Question: which of 9 films that contain chlorine has an electron affinity of 1.24 eV, within 0.10 eV? The electron affinity is calculated for one candidate at a time, with PBEsol in SIESTA 5.4.2. From previous calculations, the band gap of each candidate is listed below.

\begin{tabular}{lrrr}
\hline
candidate & crystal structure & film & band gap (eV) \\
\hline
BaHCl(100) & P4/nmm & 6.5 Å & 3.690 \\
NaCl(001) & rock salt & 11.2 Å & 5.237 \\
Cs2TiCl6(111) & Fm-3m & 11.8 Å & 2.282 \\
Na2ClF(110) & P4/mmm & 13.3 Å & 5.160 \\
Sr2MgH5Cl(10-10) & – & 9 Å, Cl at the surface & 2.050 \\
Cs2TiPCl(11-20) & P-6m2 & 6.4 Å & 0.171 \\
Cs2TiBr3Cl3(11-20) & R3m & 11.1 Å & 1.652 \\
LaCl3(0001) & P6\_3/m & 8.8 Å & 3.837 \\
CsLi2Cl3(110) & Cmcm & 21.9 Å & 5.460 \\
\hline
\end{tabular}

Choice of candidate uses a trend from earlier results: among films that contain chlorine, those with a larger band gap mostly have a smaller electron affinity.

Starting with Na2ClF(110), the electron affinity comes out at 1.38 eV. To bring the value down, NaCl(001) is chosen (band gap 5.237 eV, larger). Result: 1.32 eV. This crystal fits the target, and the search ends after two runs.